Goal: find the strain along [110] under uniaxial stress at which Si (I4_1/amd) has a maximum zone-centre phonon frequency without LO shift of 240.16 cm⁻¹ within 1.00 cm⁻¹, using MACE-MPA-0 calculations in MACE 0.3.16. Runs are possible only at 0, +1.5, +3 and +4.5 %.

A first calculation at +1.5 % returns 247.68 cm⁻¹. Since the value is too high and a single run cannot tell the direction, +3 % is tried next, giving 240.70 cm⁻¹. This falls within the tolerance, so the search for 240.16 cm⁻¹ ends with two runs.